I am looking for a crystal among 8 crystals of space group R-3m whose maximum zone-centre phonon frequency without LO shift is 744.63 cm⁻¹, within 20.00 cm⁻¹. Each candidate is calculated in turn with LDA in the unnamed code.

Below, the candidates are listed with their volume per atom, taken from earlier calculations.

```json
[
  {"candidate": "Zr5Si2C3", "volume per atom (Å³)": 14.952},
  {"candidate": "YTaC2", "volume per atom (Å³)": 12.588},
  {"candidate": "CdPbTe2", "volume per atom (Å³)": 29.112},
  {"candidate": "HfWC2", "volume per atom (Å³)": 10.866},
  {"candidate": "Au4C3", "volume per atom (Å³)": 13.755},
  {"candidate": "GaCuO2", "volume per atom (Å³)": 10.527},
  {"candidate": "Y2ScGaN4", "volume per atom (Å³)": 11.953},
  {"candidate": "HgPbS2", "volume per atom (Å³)": 22.134}
]
```

Among crystals of space group R-3m, the volume per atom and the maximum zone-centre phonon frequency without LO shift have mostly moved in opposite directions in earlier results: where the volume per atom is larger, the maximum zone-centre phonon frequency without LO shift is usually lower. The search uses this as a guide. First candidate: Au4C3, with a maximum zone-centre phonon frequency without LO shift of 618.16 cm⁻¹. Below target. The next choice is GaCuO2, with a smaller volume per atom of 10.527 Å³, giving 732.28 cm⁻¹. With this, the crystal that meets the target of 744.63 cm⁻¹ is found, and the search ends.